The aim is to find, among 11 crystals of space group R-3c, a crystal whose minimum direct gap is within 0.1 eV of 3.5 eV. Each candidate is calculated in turn with r2SCAN in VASP. Previously calculated volumes per atom of the candidates are given in the table below.

```
candidate  volume per atom (Å³)
Ga2O3                     9.716
InBO3                    10.535
LuScO3                   13.420
Lu2Se3                   27.144
GaBO3                     8.611
NaNO3                    12.035
Sr3As2                   37.334
CdCO3                    11.582
AlBO3                     7.902
LiNO3                     9.332
LaCrO3                   11.744
```

Among crystals of space group R-3c, a larger volume per atom has mostly gone with a smaller minimum direct gap in earlier results. The choice is guided by this.

First, Lu2Se3 is calculated, giving 2.7 eV. Since the result is too low, we turn to a smaller volume per atom and take LuScO3 (13.420 Å³). It gives 3.5 eV. This crystal matches the target of 3.5 eV within tolerance and is the one sought, found after two runs.